**Selection of a crystal by lattice parameter a from crystals of space group Fm-3m that contain oxygen**

Calculations with MACE-MPA-0 in MACE were made for one candidate after another, to find among 9 crystals of space group Fm-3m that contain oxygen one with a lattice parameter a of 8.0085 Å within 0.0200 Å.

The candidates and their known values of mean atomic mass were as follows.

| candidate | mean atomic mass (u) |
|---|---|
| BaSrZr2O6 | 50.34 |
| Ba2AlRuO6 | 49.87 |
| LaYTi2O6 | 41.95 |
| Ca2RuBiO6 | 48.62 |
| La2ScInO6 | 53.36 |
| BaSrNb2O6 | 50.68 |
| Sr2NbGaO6 | 43.39 |
| Ba2HfPbO6 | 75.63 |
| Ba2LaNbO6 | 60.25 |

Among crystals of space group Fm-3m that contain oxygen, a higher mean atomic mass had mostly gone with a larger lattice parameter a in earlier results, and the candidates were chosen accordingly.

Calculation began with Ba2HfPbO6, whose lattice parameter a came out at 8.5412 Å. A result that high called for a lower mean atomic mass. The next candidate, La2ScInO6, with a mean atomic mass of 53.36 u, gave 8.2419 Å. The result exceeded the target, and Sr2NbGaO6, whose mean atomic mass was 43.39 u, was chosen for its lower mean atomic mass. It gave 7.9960 Å. This was the crystal that had been looked for, and the search ended.